For MnFe2 (Cmme) we seek the biaxial strain in the (100) plane that brings its mean nearest-neighbour distance to 2.3940 Å, allowing a tolerance of 0.0009 Å. The calculations are run with PBEsol in VASP 6.6.1. The settings at which a run can be made are 0, +0.8, +1.6 and +2.4 %, and none besides.

At 0 % the calculation gives 2.3886 Å.

Our value is too low at this stage. Since stretching a crystal usually moves its atoms apart, the next setting to try is +0.8 %, and it gives 2.3938 Å.

This is within the tolerance, so the search stops here.